Which of the crystals of space group R3m has the wanted minimum optical phonon frequency

To find which of 11 crystals of space group R3m comes within 5.00 cm⁻¹ of a minimum optical phonon frequency of 165.53 cm⁻¹, I ran HSE06 in the unnamed plane-wave code for one candidate at a time.

Earlier calculations already give the mean nearest-neighbour distance of every candidate. They are listed below.

```
candidate   mean nearest-neighbour distance (Å)
GeTe                                     2.8141
Al2In3P5                                 2.4482
GaMo2C                                   2.2564
SiC                                      1.8818
GaIn3Sb2P2                               2.5778
ZnSnAsP                                  2.4708
CdSnPb2Se4                               2.9760
BaZn2Ni                                  2.6584
TaMoCN                                   2.1249
ZnInAsSe                                 2.5107
Ti7TaC4                                  2.0862
```

In earlier results for crystals of space group R3m, the minimum optical phonon frequency was mostly lower where the mean nearest-neighbour distance was larger. I took this as the guide for the search.

The search begins with GeTe, whose minimum optical phonon frequency is 107.13 cm⁻¹. The result is below the target, so I took Al2In3P5, with a smaller mean nearest-neighbour distance of 2.4482 Å. It gives 44.75 cm⁻¹. Contrary to expectation from mean nearest-neighbour distance, the result for Al2In3P5 lies further from the target. The search continues with another candidate. Since the value is too low, the next choice is Ti7TaC4, whose mean nearest-neighbour distance is smaller at 2.0862 Å. The result is 165.88 cm⁻¹. Ti7TaC4 meets the target with 165.88 cm⁻¹, after three runs.